Among 10 crystals that contain zirconium, I searched for the one whose bulk modulus is 151 GPa, with a tolerance of 5 GPa. I calculated the bulk modulus for each candidate in turn using PET-OMat-S in UPET 0.3.1. From earlier calculations, I already knew the formation energy of each candidate. These values are listed here:

| candidate | structure | formation energy (eV/atom) |
|---|---|---|
| ZrTi3Si4Ge4 | C222 | -0.466 |
| Zr4AlInC2 | P-6m2 | -0.723 |
| Zr2Hf2NbN5 | R-3m | -1.657 |
| ZrTiC2 | P-3m1 | -0.836 |
| Zr5Si2C3 | R-3m | -0.842 |
| Zr3HfAl4N8 | P-3m1 | -1.199 |
| ZrHfN2 | P2/m | -1.821 |
| CaZrAl8 | C2/m | -0.149 |
| ZrTa2CrW2 | C2/m | 0.159 |
| ZrNbMoC2 | R3m | -0.505 |

Since earlier results for crystals that contain zirconium show that a higher formation energy mostly means a lower bulk modulus, I used the formation energy to decide where to look next.

I started with CaZrAl8, which gave 65 GPa. This was too low, so I chose a crystal with a lower formation energy next: Zr5Si2C3, whose formation energy is -0.842 eV/atom. It gave 154 GPa. So this is the crystal I was searching for, and I stopped at this point.